Sought: one of 9 crystals of space group Pmn2_1 with a formation energy of −0.43 eV/atom, within 0.05 eV/atom. Candidates are calculated one at a time with PBEsol in VASP 6.6.1.

The volume per atom of each candidate, known from earlier calculations, is listed below.

```
candidate,volume per atom (Å³)
MoGeO5,12.240
GePb2C,24.288
ScGaN2,12.633
CoPtSi2,13.178
FeTeS,16.592
K2Na2AsCl,29.473
HfNiGe2,15.631
HfSiO4,10.066
NiRuSiGe,13.261
```

For crystals of space group Pmn2_1, earlier results link a larger volume per atom to a higher formation energy in most cases. The choice follows this rule.

1. Starting with ScGaN2 gives a formation energy of −1.15 eV/atom.
2. The result lies below the target, so FeTeS is tried next, as its volume per atom is larger (16.592 Å³). It gives −0.40 eV/atom.

This is within the tolerance, and the search stops at this crystal after two runs.